Calculations with PBEsol, run in SIESTA, can tell us at which pressure the lattice parameter c of ZrO (P-62m) comes to 3.1630 Å, within a tolerance of 0.0040 Å. It helps to keep in mind that the calculations cover just 0, 5, 10, 15 and 20 GPa, and nothing beyond these settings.

A first calculation at 0 GPa yields 3.1703 Å.

With the current result too high, physics offers a clear hint: pressure usually shortens the lattice parameters. Following that hint, the search moves to 5 GPa, which gives 3.1511 Å.

No available setting hits the target. The neighbouring settings 0 GPa and 5 GPa bracket 3.1630 Å, yet both results miss it by more than the tolerance allows. The nearest is 0 GPa, which gives 3.1703 Å, and a linear estimate between them places the target at roughly 1.9 GPa.